Runs with Tersoff in LAMMPS search for the biaxial strain in the (001) plane that brings the maximum zone-centre phonon frequency without LO shift of Si7Ge (P-43m) to 539.8 cm⁻¹, within 0.9 cm⁻¹. The available settings are -2.25, -1.5, -0.75 and 0 %, and nothing in between can be run.

A first calculation at 0 % returns 527.4 cm⁻¹. Run one took an extreme setting and fell short. Settings on one side are all that is left. Trying −0.75 % gives 533.9 cm⁻¹. By a linear estimate, the target lies near −1.43 %. The next run uses the nearest setting, −1.5 %, and returns 539.9 cm⁻¹. Close enough to 539.8 cm⁻¹. The search stops after three runs.